Choosing the shear strain between [110] and [001] for a desired effective electron mass in Cu2O (Pn-3m)

Using PBEsol as run in the unnamed code, calculations are performed for Cu2O (Pn-3m) at several values of the shear strain between [110] and [001] until its effective electron mass lies within 0.01 mₑ of 1.02 mₑ. Runs can be carried out only at 0, +2.25, +4.5 and +6.75 %, so the answer has to be found among these settings.

As a starting point, a run at +2.25 % yields 0.97 mₑ.
The result so far is too low, but with only one point the direction of change is not yet known. A second run at +4.5 % gives 1.02 mₑ.
The value now agrees with the target of 1.02 mₑ within the tolerance, and the search is complete after two runs.